Goal: an in-plane stress of −0.63 GPa for CdZnS2 (P-4m2), within 0.07 GPa, by varying the biaxial strain in the (110) plane. All runs use PBE in VASP. Runs are possible only at -1, -0.5, +0.5 and +1 %.

At +1 %, the first calculation gives 0.64 GPa. With the value too high, the search moves toward −0.5 % because more stretching needs more tensile stress. That run gives −0.33 GPa. The last two runs give a linear estimate of about −0.96 %, so the next run is at −1 %, the nearest available setting. It gives −0.68 GPa. The result lies within the tolerance of the target, and the search stops after three runs.